At which biaxial strain in the (001) plane does the volume per atom of NbVO5 (Cm) reach 12.83 Å³, within 0.02 Å³? We answer this with PBEsol calculations in VASP. Only the settings -1.6, -0.8, 0, +0.8 and +1.6 % are admissible for the calculations.

The first run, at 0 %, gives 12.94 Å³. The value obtained so far is too high. It is known that stretching a crystal usually gives it more volume, so the search moves to -0.8 % and obtains 12.84 Å³. The search ends at -0.8 %, where the result of 12.84 Å³ matches 12.83 Å³ within tolerance, after two runs.